**Strain along [010] under uniaxial stress required for a chosen density in Al2Ru (Fddd)**

At what strain along [010] under uniaxial stress does the density of Al2Ru (Fddd) reach 6.44 g/cm³, within 0.01 g/cm³? We answer this with LDA calculations in the unnamed code. Only -1.5, -0.75, 0, +0.75 and +1.5 % can be used as settings for the runs.

We started at -1.5 %, which gives 6.47 g/cm³. So far the result is too high, and stretching a crystal usually lowers its density. That points to -0.75 %, which gives 6.44 g/cm³. That falls within the tolerance, which ends the search after two runs.